### Screening crystals that contain mercury for a target band gap

The aim of this search is to find which of 8 crystals that contain mercury has a band gap of 0.4 eV, within 0.1 eV. The band gap is calculated for one candidate at a time with PBEsol in the unnamed plane-wave code.

The formation energy of each candidate is known from earlier calculations and is listed below.

```
candidate       structure  formation energy (eV/atom)
ZnCd2Hg2S5             Cm                      -0.493
Zn5HgTe3Se3          P3m1                      -0.435
BaHgO2               R-3m                      -1.685
CeHgPd              P-62m                      -0.606
HgSn5Se6             C2/m                      -0.384
MgHgBi       half-Heusler                      -0.038
Zn5HgSe2S4           P3m1                      -0.656
Mg2CdHgTe4           P3m1                      -0.538
```

Within crystals that contain mercury, earlier results suggest that the band gap is mostly smaller where the formation energy is higher. The candidates are chosen with this in mind.

The search started from Zn5HgSe2S4, for which the calculated band gap is 0.8 eV. Since the value exceeds the target, the next candidate was chosen with a higher formation energy. This is Zn5HgTe3Se3, at -0.435 eV/atom, and the result was 0.0 eV. A straight line through the last two results places the target at a formation energy of about -0.545 eV/atom. Of the remaining candidates, Mg2CdHgTe4 comes nearest, at -0.538 eV/atom, and it gave 0.6 eV. A linear estimate from the last two results suggests a formation energy of roughly -0.504 eV/atom. The closest remaining candidate is ZnCd2Hg2S5, with -0.493 eV/atom, whose calculation yielded 0.4 eV. The result matches the target of 0.4 eV, so this is the crystal that was looked for.